### Tuning the lattice parameter a of ZnFe5O8 (F-43m) by share of Fe replaced by Co

The aim here is to find the share of Fe replaced by Co at which the lattice parameter a of ZnFe5O8 (F-43m) reaches 8.020 Å, within 0.003 Å. The calculations use PBEsol in VASP 6.6.1. Only the settings 0, 60, 80 and 100 % were available for the calculations.

Our first run is at 100 %, and it comes out at 8.012 Å.

Because the starting setting was already at the edge of the range, a result that is too low leaves the search with only one direction to move in. Trying 80 % next gives 8.026 Å.

The results for 80 % and 100 %, two neighbouring settings, bracket the target of 8.020 Å, but each lies outside the tolerance. The nearest is the one for 80 %, which gives 8.026 Å. A straight line between the two results crosses the target at about 89 %.